### How the band gap of GaAs (zinc blende) responds to thickness of a film with (110) faces

We seek the thickness of a film with (110) faces for which the band gap of GaAs (zinc blende) equals 1.370 eV within 0.001 eV. The calculations are done with HSE06@PBE using GPAW 26.7.0. The geometries used here come from an earlier relaxation with r2SCAN. Runs were possible only at the settings 6.1, 10.2, 14.3 and 18.4 Å.

A first calculation at 10.2 Å returns 1.368 eV.

The target is higher than this. A second point at 14.3 Å is taken to find the direction. It returns 1.370 eV. The result falls within the tolerance. In total, the search took two runs.